Which of 12 crystals with the Heusler structure has a mean nearest-neighbour distance of 2.5394 Å, within 0.0100 Å? The mean nearest-neighbour distance is calculated with r2SCAN in the unnamed code, one candidate at a time.

The table below gives the known mean atomic mass of each candidate.

| candidate | mean atomic mass (u) |
|---|---|
| Al2NiW | 74 |
| MgScZn2 | 50 |
| ScInCu2 | 72 |
| ScCd2Ru | 93 |
| AlCu2Pt | 87 |
| Al2NiCu | 44 |
| VRuGe2 | 74 |
| VAlCo2 | 49 |
| AlNi2W | 82 |
| LiCo2Si | 38 |
| Al2NiRh | 54 |
| TiTaW2 | 149 |

Previous results for crystals with the Heusler structure point to a simple pattern. Where the mean atomic mass is higher, the mean nearest-neighbour distance is mostly larger as well, and the search follows that.

For the first candidate, TiTaW2, the calculated mean nearest-neighbour distance is 2.7696 Å. That is too high, so a crystal with a lower mean atomic mass is next: ScCd2Ru, whose mean atomic mass is 93 u. It gives 2.8698 Å. The result for ScCd2Ru moved away from the target, against the rule of thumb, so mean atomic mass is not all that counts. The search goes on. Being too high, this value points to a crystal with a lower mean atomic mass. LiCo2Si, with 38 u, is calculated next and gives 2.3420 Å. A straight line through the last two results puts the target at a mean atomic mass of about 59 u. Of the crystals left, Al2NiRh comes nearest, at 54 u, and gives 2.5397 Å. That matches 2.5394 Å closely enough, so this crystal is the one.